We seek the strain along [0001] under uniaxial stress at which WSe2 (P6_3/mmc) has a volume per atom of 19.518 Å³, to within 0.040 Å³. The answer comes from PET-OMat-S+D3(BJ) calculations run in UPET. Calculations are available only at -4.5, -3, -1.5 and 0 %.

The search begins at 0 %, which yields 19.991 Å³.

Because stretching a crystal usually gives it more volume, the search can respond to a value that is too high in a definite way. It continues with -1.5 %. That run gives 19.741 Å³.

Fitting a straight line through the last two runs suggests about -2.8 %. At -3 %, the nearest available setting, the value is 19.499 Å³.

With this value the target is reached within the tolerance. The search is complete.